# Which biaxial strain in its plane gives the wanted ionisation energy for PtSnSe4 (single layer)

Target: an ionisation energy of 5.93 eV for PtSnSe4 (single layer), within 0.01 eV. I vary the biaxial strain in its plane and calculate with r2SCAN, using GPAW 26.7.0. I can only run the calculation at 0, +0.5, +1 and +2 %.

Starting point 0 %. Result: 5.79 eV. I started at one end of the available settings and the value was too low. Every remaining setting lies on one side. With +1 % the value is 5.86 eV.

Drawing a straight line through the last two results, I expect the target at about +2.00 %. At +2 %, the nearest setting, the result is 5.93 eV. That meets the target of 5.93 eV, and I end the search.

The runs described above, in the order they were made:

```
strain (%)	ionisation energy (eV)
0	5.79
1	5.86
2	5.93
```